## Finding the biaxial strain in the (001) plane that gives YCuSO (Pmm2) a chosen volume per atom

At what biaxial strain in the (001) plane does the volume per atom of YCuSO (Pmm2) come to 16.56 Å³, give or take 0.02 Å³? This search answers the question with PBEsol calculations run in Quantum ESPRESSO. Runs are available at 0, +0.8, +1.6 and +2.4 % and at no other settings.

The first run, at +0.8 %, gives 16.71 Å³.

The value obtained so far is too high. Since stretching a crystal usually gives it more volume, the next run uses 0 %, which gives 16.56 Å³. That is within the tolerance, and the search stops here, after two runs in total.